It is to be determined at which biaxial strain in the (100) plane the density of MgSiO3 (C2/m) is 3.34 g/cm³, with a tolerance of 0.01 g/cm³. Rigid-ion Morse calculations in LAMMPS 22 Jul 2025 are used for this. The choice of setting is confined to -3, -1.5, 0, +1.5 and +3 %, as runs cannot be performed anywhere else.

A first run was made at +1.5 %, giving 3.25 g/cm³. Because stretching a crystal usually lowers its density, a value that is too low indicates on which side the next setting should lie. The run is therefore made with 0 %. It gives 3.28 g/cm³. According to a straight line through the last two points, the target lies at about -3.0 %. A run at the nearest setting, -3 %, yielded 3.34 g/cm³. The value is accepted, since it falls within the tolerance of the target. The search ends after three runs.